We look for the thickness of a film with (11-20) faces that brings the band gap of Zn3HgS4 (P3m1) to 2.10 eV, with a tolerance of 0.03 eV. The calculations use PBEsol as implemented in the unnamed code. Runs can be carried out at 3.9, 5.8, 7.7 and 9.6 Å but not in between or beyond these settings.

Our first run is at 7.7 Å and gives 1.91 eV.

This is too low, and a single run does not show which way to go, so a second run follows at 5.8 Å. It gives 2.10 eV.

With the result inside the tolerance around the target of 2.10 eV, the search is complete.